## Search among crystals that contain rubidium for a target minimum direct gap

Target: a minimum direct gap of 5.225 eV, within 0.200 eV. Candidates: 10 crystals that contain rubidium. Each is calculated in turn with r2SCAN in GPAW.

The mean atomic mass of each candidate is already known:

```
candidate	mean atomic mass (u)
RbKCd2F6 (Fm-3m)	46.3
Rb2KAsF6 (Fm-3m)	39.9
CsRbMgSe2 (P-4m2)	80.1
Rb2TaNbO6 (Pmm2)	54.1
CsRbIn2Cl6 (F-43m)	66.1
Rb2SnI4BrCl (I4mm)	101.4
RbAlSiO4 (P6_3)	29.2
CsRbSnI5Cl (Imm2)	111.9
RbNaS (P4/nmm)	46.8
RbSnF3 (cubic perovskite)	52.2
```

For crystals that contain rubidium, earlier results indicate that the minimum direct gap is mostly smaller where the mean atomic mass is higher. The search uses this to decide which candidate to try.

1. Starting with RbSnF3 gives a minimum direct gap of 1.813 eV.
2. Too low, so the search moves to a lower mean atomic mass. RbAlSiO4 has 29.2 u and gives 5.356 eV.

This is the one that was looked for, with the target of 5.225 eV met.